**Choice of strain along [100] under uniaxial stress for a target density in TiNb3Ru5Mo (Pm)**

For TiNb3Ru5Mo (Pm), the density is to be brought to 9.939 g/cm³, within 0.005 g/cm³, by choice of strain along [100] under uniaxial stress. Each run is a calculation with PBE in the unnamed code. Only the following settings are available for calculation: 0, +1, +2 and +3 %.

The first run, at +1 %, gives 9.904 g/cm³. The value so far is too low. Since stretching a crystal usually lowers its density, the next run uses 0 %. It gives 9.936 g/cm³. The deviation from the target 9.939 g/cm³ is within the tolerance. The search ends here.